Target: a minimum direct gap of 1.53 eV for NaLi5P2 (P3m1), within 0.01 eV. Variable: biaxial strain in the (0001) plane. Method: LDA in Elk. All calculations start from structures relaxed earlier with PBEsol. The settings at which a run can be performed are -2, -1, 0, +1 and +2 %, and no intermediate values are available.

Run 1 is made at 0 %. Result: 1.62 eV.
The value is too high. With a single run the direction is unknown, so a second run follows at −2 %, giving 1.42 eV.
Fitting a straight line to the last two results puts the target near −0.9 %. The run is made at −1 %, the nearest available setting, and gives 1.53 eV.
The result matches 1.53 eV within the tolerance. The search ends here.